Calculations with PBE, performed in GPAW 26.7.0, are used to locate the biaxial strain in the (10-10) plane at which Si (P6_3/mmc) has a mean nearest-neighbour distance of 2.3678 Å, within 0.0007 Å. Calculations are available only at the following settings: -1, -0.5, 0, +0.5 and +1 %.

The first run, at 0 %, gives 2.3659 Å. It is well established that stretching a crystal usually moves its atoms apart. As the current result was too low, the setting +0.5 % was the sensible next choice, and it returned 2.3677 Å. The value is acceptably close to 2.3678 Å, and no further runs are required.